The density of WS3 (P-42_1m) is to reach 4.449 g/cm³, within 0.030 g/cm³, by choice of the pressure. Runs use PBE+D3(BJ) in GPAW. No settings other than 0, 0.5, 1 and 2 GPa are available for runs.

At 0 GPa the result is 3.882 g/cm³.

The value so far is too low. Since pressure raises the density, the next run uses 1 GPa, which gives 4.201 g/cm³.

A straight line through the last two runs reaches the target at about 1.78 GPa. The nearest available setting, 2 GPa, gives 4.445 g/cm³.

This is within the tolerance. The search is complete after three runs.